Search over strain along [1-100] under uniaxial stress for a wanted density in Ge9Sn (R3m)

At which strain along [1-100] under uniaxial stress does the density of Ge9Sn (R3m) reach 5.37 g/cm³, within 0.01 g/cm³? Answered by PBEsol calculations in the unnamed code. Settings other than -3.6, -2.4, -1.2 and 0 % cannot be run.

At 0 % the result is 5.34 g/cm³.

Stretching a crystal usually lowers its density. With the value too low, this points to -2.4 %, which gives 5.41 g/cm³.

The last two points, joined by a straight line, give about -1.0 %. Closest available is -1.2 %, giving 5.37 g/cm³.

That meets the target of 5.37 g/cm³ within tolerance after three runs. Search complete.